Among 10 crystals of space group R3m, we seek one with a minimum optical phonon frequency of 21 cm⁻¹ ± 3 cm⁻¹, computing candidates in turn with PET-OMat-S+D3(BJ) using UPET. Previously calculated mean nearest-neighbour distances of the candidates are given below.

```json
[
  {"candidate": "MgZn4Se4S", "mean nearest-neighbour distance (Å)": 2.426},
  {"candidate": "Y2ScAlN4", "mean nearest-neighbour distance (Å)": 2.268},
  {"candidate": "Y2ScGaN4", "mean nearest-neighbour distance (Å)": 2.291},
  {"candidate": "Al4GaP5", "mean nearest-neighbour distance (Å)": 2.359},
  {"candidate": "MgZn2Cd2Te5", "mean nearest-neighbour distance (Å)": 2.709},
  {"candidate": "Zn3CdSeS3", "mean nearest-neighbour distance (Å)": 2.381},
  {"candidate": "Y2ScInN4", "mean nearest-neighbour distance (Å)": 2.340},
  {"candidate": "Mg5TeSe2S2", "mean nearest-neighbour distance (Å)": 2.515},
  {"candidate": "LiYNCl", "mean nearest-neighbour distance (Å)": 2.370},
  {"candidate": "Si7SnC8", "mean nearest-neighbour distance (Å)": 1.891}
]
```

Among crystals of space group R3m, a larger mean nearest-neighbour distance has mostly gone with a lower minimum optical phonon frequency in earlier results, and this guides the search.

1. The first candidate, Y2ScInN4, gives 92 cm⁻¹.
2. To lower the result, the next candidate has a larger mean nearest-neighbour distance: MgZn2Cd2Te5 at 2.709 Å, yielding 20 cm⁻¹.

With this result, the crystal matching 21 cm⁻¹ is found.